Calculations with PBE+D3(BJ) in GPAW 26.7.0 were run on 8 point defects in crystals that contain selenium, one at a time, to find one whose change in volume per atom reached 1.0 % within 0.1 %.

The distance to the site's neighbours of each candidate was already known from earlier calculations:

| candidate | crystal structure | defect | mean distance to neighbours (Å) |
|---|---|---|---|
| Ga3InSe2S2 | P3m1 | Fe-doped, cell of 32 atoms | 2.45 |
| Ta2Mo2SeS7 | P3m1 | Cl-doped, cell of 36 atoms | 2.51 |
| Ga4TeSe2S | P3m1 | In-doped, cell of 32 atoms | 2.71 |
| Pt3Te2Se4 | P3m1 | I-doped, cell of 36 atoms | 2.73 |
| WMoSe2S2 | P-6m2 | As-doped, cell of 24 atoms | 2.54 |
| In4Se3S | P3m1 | 8.33% Bi | 2.93 |
| Ga3InTeSe3 | P3m1 | Pb-doped, cell of 32 atoms | 2.88 |
| Sb2SeSI2 | Pmn2_1 | Cd-doped, cell of 24 atoms | 2.71 |

Among point defects in crystals that contain selenium, a larger distance to the site's neighbours had mostly gone with a larger change in volume per atom in earlier results. The search was steered by this.

A first calculation on In4Se3S with 8.33% Bi gave a change in volume per atom of 1.5 %.

To bring the value down toward the target, a smaller distance to the site's neighbours was tried: Pb-doped Ga3InTeSe3, at 2.88 Å, which gave 1.0 %.

The value fell within the tolerance, so the search ended with this crystal.